The question was which of 10 crystals that contain silver had a mean nearest-neighbour distance of 2.3039 Å, within 0.0200 Å. We calculated the mean nearest-neighbour distance one candidate at a time, with LDA in GPAW.

We already had the mean atomic mass of all candidates. Here it is.

| candidate | structure | mean atomic mass (u) |
|---|---|---|
| CuAgSn | I4/mmm | 96.71 |
| Cu3Ag3Sb2 | Pmm2 | 94.72 |
| ZnAg2SnS4 | I-42m | 66.01 |
| AgAuHgSiSe4 | I-4 | 106.17 |
| LiAg3 | Cmmm | 82.64 |
| AlCuAg | P3m1 | 66.13 |
| MgAgSn | half-Heusler | 83.63 |
| TiGa2Ag | P-6m2 | 73.80 |
| AlAgSeS | R3m | 61.47 |
| Ag3Hg | Cu3Au type | 131.05 |

Among crystals that contain silver, a higher mean atomic mass had mostly gone with a larger mean nearest-neighbour distance in earlier results. We used this to choose.

We started with CuAgSn. It gave 2.6570 Å.

The result was above the target. We chose AlAgSeS, whose mean atomic mass was lower at 61.47 u. It gave 2.2992 Å.

The crystal matched the target. We stopped here.